**Biaxial strain in the (100) plane as a control parameter for the mean nearest-neighbour distance of Mg3BN3 (P4/mmm)**

The question addressed here is at which biaxial strain in the (100) plane the mean nearest-neighbour distance of Mg3BN3 (P4/mmm) reaches 1.749 Å, within 0.001 Å. It is answered by PBEsol calculations in VASP 6.6.1. Runs can be performed at -0.75, 0, +0.75 and +1.5 % and at no other settings.

The search begins at +0.75 %, where the value is 1.763 Å. The current value is too high. It is known that stretching a crystal usually moves its atoms apart. The search therefore moves to 0 %, which yields 1.756 Å. Linear estimation from the last two results places the target near -0.75 %. The closest setting available is -0.75 %, where the value is 1.749 Å. This value meets the target of 1.749 Å within the tolerance, and no further run is needed.

A complete record of the runs described above, in the order in which they were made, is given in the following table.

```
strain (%),mean nearest-neighbour distance (Å)
0.75,1.763
0,1.756
-0.75,1.749
```